**Finding a crystal with a wanted density among crystals of space group Cm**

Sought: a crystal among 8 crystals of space group Cm with a density of 5.89 g/cm³, to within 0.30 g/cm³. Calculations use PBE in VASP 6.6.1, one candidate after another. Already available for each candidate is its mean atomic mass, as follows.

```
candidate   mean atomic mass (u)
GeSnSb4Te8                121.37
ZnAl3Ga4                   53.15
Sc2HfGeO7                  41.18
Cd6TeSe4S                  95.83
MnFePt                    101.95
MgCo5O6                    34.58
HfSiN2O                    50.12
W4MoN5                     90.13
```

Earlier results for crystals of space group Cm show that those with a higher mean atomic mass mostly have a higher density, and this guides the choice.

First up is Sc2HfGeO7, with a result of 4.94 g/cm³. Too low, so the search moves to a higher mean atomic mass. HfSiN2O, at 50.12 u, gives 5.77 g/cm³. It is therefore the crystal that was sought, and no further candidates need checking.